This search went through 11 crystals that contain vanadium to find one with a density of 6.038 g/cm³, within 0.300 g/cm³, with the density obtained for each candidate in turn from MACE-MPA-0 calculations in MACE. The following table lists the mean atomic mass, already known for each candidate.

| candidate | structure | mean atomic mass (u) |
|---|---|---|
| VWC | Pmn2_1 | 82.26 |
| TaNbVN3 | Pm | 61.14 |
| TaVN2 | Pmm2 | 64.98 |
| VMnN | I-4m2 | 39.96 |
| VCoS4 | Cmmm | 39.69 |
| VBiSe4 | Cmmm | 95.97 |
| VSi2 | I4/mmm | 35.70 |
| VWN2 | P-3m1 | 65.70 |
| V4InC3 | P6_3/mmc | 44.33 |
| HfV3N4 | I4/mmm | 48.42 |
| HfNbV2O8 | C2/m | 41.77 |

Earlier results for crystals that contain vanadium showed that those with a higher mean atomic mass mostly had a higher density, and this guided the choice of candidates.

The search began with VCoS4. Its density was calculated as 4.112 g/cm³.

Since the value was too low, the next candidate had a higher mean atomic mass. This was HfV3N4, with a mean atomic mass of 48.42 u, and it gave 8.422 g/cm³.

Drawing a straight line through the last two results gave a mean atomic mass of about 43.59 u for the target. We chose V4InC3, whose mean atomic mass of 44.33 u was nearest among those left, and obtained 6.667 g/cm³.

A linear estimate from the last two results placed the target near a mean atomic mass of 42.86 u. The closest remaining candidate was HfNbV2O8 (41.77 u), which gave 5.950 g/cm³.

With this result close enough to 6.038 g/cm³, the search among the crystals was complete.